The aim is to find the pressure at which the minimum optical phonon frequency of ScAl3 (Cu3Au type) reaches 252 cm⁻¹, within 2 cm⁻¹. This is determined by calculations with PBEsol in the unnamed plane-wave code. No settings other than 0, 2.5, 5 and 10 GPa are accessible to calculation.

The first run, at 10 GPa, gives 279 cm⁻¹.

At the limit of the range the value obtained was higher than required. The search therefore moves inward to 2.5 GPa, for which the calculation gives 252 cm⁻¹.

This result lies within the tolerance, and the search ended.